We look for a crystal with a band gap of 7.19 eV, allowing 0.30 eV, among 13 crystals that contain lithium. One candidate at a time is calculated with TASK in VASP 6.6.1. All structures were first relaxed with r2SCAN. Only then were the listed properties calculated, with a different method.

For all candidates the mean atomic mass is known beforehand. The table below gives it.

| candidate | mean atomic mass (u) |
|---|---|
| LiGaTe2 (P3m1) | 83.0 |
| LiTaO3 (R3c) | 47.2 |
| LiAlO2 (P4_12_12) | 16.5 |
| Li2O (antifluorite) | 10.0 |
| LiLuRhSb (F-43m) | 101.6 |
| Li4SiGeS6 (P1) | 26.7 |
| LiInTe2 (P3m1) | 94.2 |
| LiAlS2 (I-42d) | 24.5 |
| Na2LiLu3Rh3Sb3 (Imm2) | 104.3 |
| LiAlTe2 (P3m1) | 72.3 |
| LiAlO2 (R-3m) | 16.5 |
| Li2TaNbO6 (R3) | 38.4 |
| LiNbO3 (P4mm) | 29.6 |

Within crystals that contain lithium, the band gap has mostly been smaller where the mean atomic mass is higher, according to earlier results. This rule, limited to crystals that contain lithium, steers the choice of candidates.

We begin with LiLuRhSb. Its band gap comes out as 0.86 eV. That is too low, so the next candidate has a lower mean atomic mass: LiAlS2, with 24.5 u. It gives 5.15 eV. Because this is too low, we try Li2O, which has a lower mean atomic mass (10.0 u), and obtain 7.15 eV. This is close enough to 7.19 eV, so this crystal is the answer to the search.